# Biaxial strain in the (010) plane and the mean nearest-neighbour distance of Al2Ga4SbP5 (Cm)

The biaxial strain in the (010) plane required for Al2Ga4SbP5 (Cm) to have a mean nearest-neighbour distance of 2.377 Å, within a tolerance of 0.002 Å, is found through a series of MACE-MPA-0 calculations in MACE 0.3.16. Runs can be carried out at -1.6, -0.8, 0, +0.8 and +1.6 %, and at no other setting.

The search begins at 0 %, where the result is 2.397 Å. Physical reasoning fixes the next step. The present value is too high, and stretching a crystal usually moves its atoms apart, so the search continues with −1.6 %, giving 2.378 Å. This value lies within the tolerance of the target, so the search stops here.